At which strain along [11-20] under uniaxial stress does the volume per atom of VMnN2 (R-3m) come to 8.300 Å³, within 0.005 Å³? This is determined here by calculations with MACE-MPA-0, carried out in MACE 0.3.16. Runs can be performed at -3, -2, -1 and 0 %, and at no settings in between.

At 0 %, the first calculation gives a value of 8.363 Å³.

At this point the result is too high. It is known that stretching a crystal usually gives it more volume. This points the search toward -2 %, where the value is 8.300 Å³. The result lies within the tolerance, and the search is complete after two runs.